The aim is to find the biaxial strain in the (001) plane at which the mean nearest-neighbour distance of FeMoB (Fmmm) reaches 2.2886 Å, within 0.0010 Å. This is determined by calculations with PBE in Quantum ESPRESSO. Runs can be performed at 0, +1, +2 and +3 %, and at no other setting.

At 0 %, the first run yields 2.2758 Å. It is known that stretching a crystal usually moves its atoms apart. As the value was too low, the search moved to +2 %, and the result was 2.3002 Å. From a straight line through the two latest runs, the target lies at about +1.0 %. The nearest setting available is +1 %. It gives 2.2879 Å. This lies within the tolerance of the target value, and the search ends here.